**Adjusting pressure to obtain a given mean nearest-neighbour distance for GaAlP2 (P3m1)**

The question taken up next concerns GaAlP2 (P3m1): which pressure gives it a mean nearest-neighbour distance of 2.3429 Å, to within 0.0030 Å? It is settled by calculations with PBEsol in ABINIT. Calculations are available at 0, 2, 4 and 8 GPa and at no other settings.

The first run, at 0 GPa, gives 2.3620 Å. So far the result is too high. It is known that pressure usually brings the atoms closer together, and this points the search toward 4 GPa. The value there is 2.3290 Å. A straight line through the last two runs reaches the target at about 2.3 GPa. The nearest available setting is 2 GPa, which gives 2.3447 Å. The search ends here. At 2 GPa the value is 2.3447 Å, close enough to 2.3429 Å, and three runs were made in all.

Gathered here, in the order of their execution, are all the runs described in this section.

<table>
<tr><th>pressure (GPa)</th><th>mean nearest-neighbour distance (Å)</th></tr>
<tr><td>0</td><td>2.3620</td></tr>
<tr><td>4</td><td>2.3290</td></tr>
<tr><td>2</td><td>2.3447</td></tr>
</table>